For MgO (rock salt), which pressure gives a band gap of 7.42 eV, within 0.02 eV? Each run is a PBE0@PBE calculation in GPAW 26.7.0. The atomic positions and cells were relaxed with r2SCAN before this step. Runs can be made only at 0, 1.5, 3, 4.5 and 6 GPa. Settings in between cannot be run.

A first calculation at 0 GPa yields 7.31 eV. The first run used a setting at one end of the range. Its result was too low. Only settings on one side remain. The next run uses 1.5 GPa and gives 7.41 eV. This lies within the tolerance. The search ends.